### A target elastic constant C12 among crystals that contain silver

Using PBEsol+D3 in SIESTA 5.4.2, we calculate the elastic constant C12 of 8 crystals that contain silver one at a time until one lies within 2 GPa of 48 GPa. The table below lists the volume per atom of each candidate from earlier calculations.

```
candidate,volume per atom (Å³)
NaAgBr2 (R-3m),23.78
AlAgO2 (I-42d),12.41
AgBiPCl (R3m),22.42
AlAgO2 (R-3m),10.88
Ag2O (Pn-3m),17.49
NaAgF2 (R-3m),13.25
Ag2SiF6 (Fm-3m),12.00
AlAgS2 (I-42d),20.40
```

Earlier results for crystals that contain silver suggest a rule. Those with a larger volume per atom mostly show a lower elastic constant C12, and this steers the choice. The search begins with AlAgS2, which gives 72 GPa. We need a lower value and therefore a larger volume per atom. The next candidate, NaAgBr2 (23.78 Å³), yields 26 GPa. The last two results, joined by a straight line, point to a volume per atom near 22.16 Å³. Running AgBiPCl, whose volume per atom of 22.42 Å³ is the nearest among those left, gives 47 GPa. The result matches the target of 48 GPa, so this is the crystal sought. The search ends after three runs.